Out of 14 crystals that contain lead, which one has an effective electron mass of 0.48 mₑ within 0.02 mₑ? Candidates are calculated one at a time with PBE in CP2K to answer this.

The candidates and their band gaps, as obtained in earlier calculations, are as follows:

```
candidate    structure  band gap (eV)
Zr2Pb3S7        I4/mmm           0.41
HfGePbO6            P2           2.03
CaPbF4            R-3m           4.60
BaSrZrPbO6       F-43m           1.98
Sr2ZrPbO6         I4/m           1.96
BaSrHfPbO6        Pmm2           1.37
Pb6TeSe4S        P-6m2           0.82
Ge3PbTe2SeS         Pm           0.34
CdPb3Te2Se2        R3m           0.62
BaZrHfPbO6        Pmmm           3.37
Sr2TiPbO6         Amm2           0.87
CdPbF4          P4/mmm           2.82
LiRePb2O6        Fm-3m           1.38
SrZrSnPbO6         I-4           3.10
```

Earlier results for crystals that contain lead show that those with a larger band gap mostly have a larger effective electron mass, which helps guide the choice of the next candidate.

1. The first candidate is Pb6TeSe4S, and its effective electron mass comes out at 0.24 mₑ.
2. As the result lies below the target, the search continues with Sr2ZrPbO6, where the band gap is larger at 1.96 eV, and obtains 0.37 mₑ.
3. The last two results, joined by a straight line, suggest a band gap of about 2.92 eV. That makes CdPbF4 the next choice, with 2.82 eV, and it returns 0.49 mₑ.

This is the crystal we were looking for, so the search stops here.